The task: find, among 9 crystals that contain oxygen, one with a longitudinal speed of sound of 5.6 km/s, to within 0.1 km/s. Each candidate is calculated separately with PBE in the unnamed code.

Each candidate's mean nearest-neighbour distance has been calculated before. The values are listed below.

| candidate | structure | mean nearest-neighbour distance (Å) |
|---|---|---|
| SrZr2PbO6 | Pmm2 | 2.16 |
| Ba3V2O7 | I4/mmm | 2.16 |
| NbAlPb2O6 | Amm2 | 2.06 |
| ZnAlTlO4 | R3m | 1.98 |
| ZrTiN2O | Cc | 1.97 |
| Al3GaIn4O12 | R3 | 1.96 |
| NbOsO4 | Cmmm | 2.01 |
| Sr2NbBiO6 | Amm2 | 2.04 |
| ZnInTlO4 | R3m | 2.10 |

We use a trend from earlier results. In crystals that contain oxygen, the longitudinal speed of sound is mostly lower when the mean nearest-neighbour distance is larger.

We calculate Al3GaIn4O12 first. It gives 6.7 km/s. The result is above the target. Next: a crystal with a larger mean nearest-neighbour distance, namely Sr2NbBiO6 (2.04 Å). Result: 3.8 km/s. From a straight line through the two most recent points, a mean nearest-neighbour distance of about 1.99 Å is expected to meet the target. Among those left, ZnAlTlO4 (1.98 Å) is nearest, and its result is 5.5 km/s. This is the crystal we wanted. It took three runs.